## Pressure required for a target lattice parameter a in TiReS4 (P-6m2)

Target: a lattice parameter a of 3.2305 Å for TiReS4 (P-6m2), within 0.0030 Å. Variable: pressure. Method: rev-vdW-DF2 in VASP. The available settings are limited to 0, 2, 4 and 6 GPa.

At 0 GPa the result is 3.2891 Å. Pressure usually shortens the lattice parameters. With the value too high, the next run uses 2 GPa and gives 3.2676 Å. The last two runs, joined by a straight line, put the target near 5.5 GPa. The run at 6 GPa, the closest setting available, gives 3.2290 Å. The target was 3.2305 Å. This result is within tolerance, and the search stops here.

Runs, in order of execution:

| pressure (GPa) | a (Å) |
|---|---|
| 0 | 3.2891 |
| 2 | 3.2676 |
| 6 | 3.2290 |